This part of the work searches over strain along [001] under uniaxial stress for LaIrGe (I4_1md) until its density of states near the Fermi level matches 0.580 states/eV per atom to within 0.005 states/eV per atom, using PBEsol calculations in CP2K. For now, the set of settings we can run is limited to -1.6, -0.8, 0, +0.8 and +1.6 %.

The first run, at 0 %, gives 0.513 states/eV per atom. Since the value is too low and one run can't show the direction, we checked +0.8 % as well, which gives 0.540 states/eV per atom. A linear estimate from the last two runs points to about +1.99 %. The nearest available setting is +1.6 %, and it gives 0.580 states/eV per atom. We are now within the tolerance of the target, so no further runs are needed. In total the search took three runs.